For Al3In2As5 (R3m), the biaxial strain in the (0001) plane is sought at which the mean nearest-neighbour distance comes to 2.4928 Å (within 0.0010 Å). The runs use PET-OMAD-S+D3(BJ) in UPET 0.3.1. Only the settings 0, +1, +2 and +3 % are available for runs.

First run: 0 %, giving 2.4776 Å. The result so far is too low. As stretching a crystal usually moves its atoms apart, the search moves to +2 %, which yields 2.4892 Å. A linear estimate from the last two runs gives about +2.6 %. The next run uses the nearest setting, +3 %, and gives 2.4952 Å. Result: no setting qualifies. The neighbours +2 % and +3 % bracket 2.4928 Å without reaching the tolerance. +3 % is nearer, with 2.4952 Å. On a straight line between them, 2.4928 Å is reached at about +2.6 %.